Finding the share of In replaced by Ga at which AlIn4As3P2 (Cm) has the wanted lattice parameter b

Using PBEsol in VASP, we search for the share of In replaced by Ga that brings the lattice parameter b of AlIn4As3P2 (Cm) to 4.1811 Å, accepting any result within 0.0100 Å. The setup allows runs at 0, 25, 50, 75 and 100 % only, and nothing in between.

Our first calculation was done at 100 %. It gives 3.9462 Å. The first run already used the setting at the end of the range, and its value came out too low. Only settings on one side remain, so the next run used 50 %, which gave 4.0498 Å. The last step went the right way but not far enough, so the next run is at 25 %, further on. It gives 4.1191 Å. A linear estimate from the two most recent runs gives about 3 %. The nearest available setting is 0 %, which yields 4.1801 Å. The value is within the tolerance, and we stopped the search at this point, after four runs in total.